### Biaxial strain in the (001) plane as a handle on the density of Ti3CoPd2Ge3 (Amm2)

We look for the biaxial strain in the (001) plane at which Ti3CoPd2Ge3 (Amm2) has a density of 7.624 g/cm³, within 0.006 g/cm³, using PET-OMat-S in UPET 0.3.1. Keep in mind that runs can be done only at -0.5, 0, +0.5 and +1 %.

The search begins with a run at 0 %, which gives 7.701 g/cm³. So far the result is too high, and stretching a crystal usually lowers its density. That points to +1 % as the next setting. It gives 7.620 g/cm³. That is within the tolerance, which ends the search after two runs. If we interpolate between the runs, 7.624 g/cm³ itself corresponds to about +0.951 %.